The task is to find which of 13 crystals that contain lithium has an elastic constant C33 of 102 GPa, within 3 GPa. The elastic constant C33 is calculated for one candidate at a time with PBEsol in GPAW. Values of volume per atom for each candidate, from earlier calculations, are listed below.

| candidate | structure | volume per atom (Å³) |
|---|---|---|
| KLiHgTe2 | I-4m2 | 30.028 |
| LiGaS2 | R-3m | 16.270 |
| LiSb | P4/mmm | 21.065 |
| LiSbS2 | P-3m1 | 20.074 |
| LiAuI2 | R3m | 32.428 |
| Li2Ag2TeSe | P4mm | 19.708 |
| Li5Zr2 | R-3m | 19.318 |
| K2LiInCl6 | P4/mmm | 26.396 |
| SrLi2GeS4 | I-42m | 20.538 |
| Li2Zn | P6/mmm | 14.873 |
| SrLi4Se2I2 | P4/mmm | 27.669 |
| LiZnPTe4 | I-4 | 30.123 |
| NaLiHgTe2 | P-4m2 | 30.098 |

For crystals that contain lithium, earlier results indicate that a larger volume per atom mostly goes with a lower elastic constant C33. The next candidate is chosen on this basis. Starting with NaLiHgTe2, the result is 48 GPa. The result falls short of the target. The next candidate has a smaller volume per atom: Li5Zr2 (19.318 Å³), which gives 52 GPa. Since the value is below the target, Li2Zn is chosen next for its smaller volume per atom of 14.873 Å³. It yields 102 GPa. This crystal is the one sought, and the search ends.